**Dependence of the strain normal to the plane of Si3Ge2Sn (Imm2) on the biaxial strain in the (001) plane**

Calculations with r2SCAN, performed in GPAW 26.7.0, are used to find the biaxial strain in the (001) plane at which Si3Ge2Sn (Imm2) has a strain normal to the plane of 1.823 %, allowing a deviation of 0.200 %. Calculations are available only at the settings -2.4, -1.2, +1.2 and +2.4 %.

The initial run is made at +2.4 % and gives -1.825 %. At this stage the value was too low. It is known that a crystal that is stretched in a plane usually gets thinner across it. The search therefore turned to -1.2 %, and the result was 0.904 %. A straight line through the last two runs reaches the target at about -2.4 %. The nearest available setting is -2.4 %, which gives 1.799 %. The result falls within the tolerance, which ends the search after three runs.